## Tuning the band gap of Rb2GeS3 (C2/m) through the biaxial strain in the (001) plane

The band gap of Rb2GeS3 (C2/m) should come to 2.22 eV, within 0.01 eV. Runs with PBEsol in GPAW search for the biaxial strain in the (001) plane that gives it. Calculations can be done at 0, +1.5, +3 and +4.5 % and at no other settings.

Starting at 0 % gives 2.16 eV.

The opening run took the outermost setting and fell short of the target. This leaves a single direction open. Moving to +1.5 % gives 2.19 eV.

From the last two runs, a straight line points to about +3.0 %. Running at the nearest setting, +3 %, gives 2.22 eV.

This is within tolerance of the target, so the search ends.